Using tblite with GFN1-xTB, runs at several settings were made to find the biaxial strain in the (0001) plane at which the mean nearest-neighbour distance of GaIn3P4 (R3m) is 2.517 Å, within 0.001 Å. Only the settings -2.4, -1.6, -0.8 and 0 % were available for the runs.

I started with a run at -2.4 %, which gives 2.495 Å.

It is known that stretching a crystal usually moves its atoms apart. As the current value was too low, this pointed towards -1.6 %, and that run returned 2.502 Å.

From a linear estimate based on the last two runs, the target should be reached at about +0.11 %. Running at the nearest available setting, 0 %, gives 2.517 Å.

This is close enough to the target of 2.517 Å, so the search ended after three runs.

All the runs discussed so far are summarised below in the sequence in which they were performed.

| strain (%) | mean nearest-neighbour distance (Å) |
|---|---|
| -2.4 | 2.495 |
| -1.6 | 2.502 |
| 0 | 2.517 |